The task is to find, among 9 crystals that contain germanium, one with a formation energy of -0.91 eV/atom, to within 0.03 eV/atom. Each candidate is calculated separately with PET-OMat-S in UPET.

Values of the mean nearest-neighbour distance for all candidates, known from earlier calculations, are given here.

```
candidate              mean nearest-neighbour distance (Å)
Ge2Pb3C (P3m1)                                        2.56
RbGeI3 (P2_1/m)                                       2.96
Ni2Ge (P-62m)                                         2.39
Ge5Sn2Pb (P3m1)                                       2.58
ZrHfGe2 (Immm)                                        2.75
Mg8SiGe2Sn (I4/mmm)                                   2.79
Hf2Si3Ge (C2)                                         2.66
La2Zn3Ni3PdGe3 (P3m1)                                 2.64
SiGe4Sn4C (Imm2)                                      2.43
```

For crystals that contain germanium, previous results suggest a simple guide: where the mean nearest-neighbour distance is larger, the formation energy is mostly lower. The candidates are picked with this in mind.

The search starts with Mg8SiGe2Sn, which gives -0.21 eV/atom.

That is too high, so the next candidate has a larger mean nearest-neighbour distance: RbGeI3, with 2.96 Å. It gives -0.92 eV/atom.

The search ends with this crystal, after two runs.